The search covered 13 crystals of three elements, and the aim was a minimum direct gap of 2.489 eV, within 0.090 eV. The minimum direct gap was obtained for each candidate in turn with BLYP+D3(BJ) in SIESTA.

Values of the volume per atom, known for each candidate from earlier work, are given in the table below.

| candidate | volume per atom (Å³) |
|---|---|
| SrSnO3 (cubic perovskite) | 14.038 |
| NaNO2 (Imm2) | 12.866 |
| Ba2PI (R-3m) | 39.758 |
| Zn5TeSe4 (I-4m2) | 24.187 |
| In2SeS (R3m) | 28.129 |
| Ga2SeS (P6_3mc) | 22.997 |
| Mg2PI (R-3m) | 22.864 |
| MgHg4Te5 (I-4m2) | 33.807 |
| MgHg4S5 (I-4m2) | 24.907 |
| Ag3PS4 (I-42m) | 21.718 |
| SrCaH4 (Pmc2_1) | 12.655 |
| Ga4Se3S (R3m) | 23.820 |
| Ca2PI (R-3m) | 28.125 |

Previous results had indicated that, among crystals of three elements, a larger volume per atom usually meant a smaller minimum direct gap, and candidates were chosen with this in view.

1. For Ga4Se3S, the first candidate, the minimum direct gap was 0.541 eV.
2. This was too low, so a crystal with a smaller volume per atom was taken next: NaNO2, whose volume per atom was 12.866 Å³. It gave 2.490 eV.

It was thus the crystal that had been looked for, with a result matching the target of 2.489 eV.